# Adjustment of biaxial strain in the (001) plane to reach a set density for NaSr2LaTi4O12 (P-42m)

This search determined the biaxial strain in the (001) plane at which the density of NaSr2LaTi4O12 (P-42m) equalled 4.929 g/cm³ within 0.010 g/cm³, using PET-OMat-S in UPET 0.3.1. The runs were restricted to the following settings: -1.6, -0.8, 0, +0.8 and +1.6 %.

Starting at 0 %, the calculation returned 4.974 g/cm³.

The result up to this point was too high. Because stretching a crystal usually lowers its density, the setting was changed to +0.8 %. This gave 4.923 g/cm³. This lay within the tolerance, and no further settings were tried.